Target for MnGeO3 (R-3): a mean nearest-neighbour distance of 1.8543 Å, within 0.0020 Å. I vary the pressure and calculate each setting with rigid-ion Morse in LAMMPS. My calculations are restricted to 0, 5, 10, 15 and 20 GPa, so the answer has to come from those runs.

At 0 GPa the first run gives 1.8998 Å. The value so far is too high. Since pressure usually brings the atoms closer together, I moved to 10 GPa, which gives 1.8740 Å. The step went the right way but fell short. At 20 GPa, further on, I get 1.8532 Å. The result matches the target of 1.8543 Å closely enough, so I end the search.